## Screening films with (010) faces by ionisation energy

One at a time, 13 films with (010) faces are calculated with PBE in VASP 6.6.1 until one shows an ionisation energy of 3.920 eV, within 0.100 eV.

For each candidate, earlier calculations give the mean nearest-neighbour distance shown in the table.

```
candidate	crystal structure	film	mean nearest-neighbour distance (Å)
Ca2BrF3(010)	–	8 Å, Br at the surface	2.372
BaSnS2(010)	P2_1/c	18.7 Å	2.733
ZrHfO4(010)	Cmmm	10.4 Å	2.036
Mg2ZnO3(010)	C2/m	4.5 Å	2.034
Ba2TaBiO6(010)	C2/m	9.1 Å	2.153
AgBiS(010)	Pnma	6.6 Å	2.474
CaTi2O5(010)	Pmmn	5.9 Å	1.890
Ga3AsP2(010)	Imm2	17.8 Å	2.390
AlB2N3(010)	Cm	6.6 Å	1.535
Sc3Al2N5(010)	Immm	6.6 Å	2.118
TiO2(010)	Pbcn	8.4 Å	1.847
YSc4N5(010)	Immm	6.9 Å	2.236
GeSnO4(010)	Cmmm	13.3 Å	1.956
```

Earlier results for films with (010) faces show that those with a larger mean nearest-neighbour distance mostly have a lower ionisation energy, which guides the choice among these candidates. Calculated first, Ga3AsP2(010) gives 5.092 eV. That is too high, so a crystal with a larger mean nearest-neighbour distance comes next: BaSnS2(010), whose mean nearest-neighbour distance is 2.733 Å. It gives 3.919 eV. Since this is within the tolerance of the target value, this crystal is the one that was looked for, found after two runs.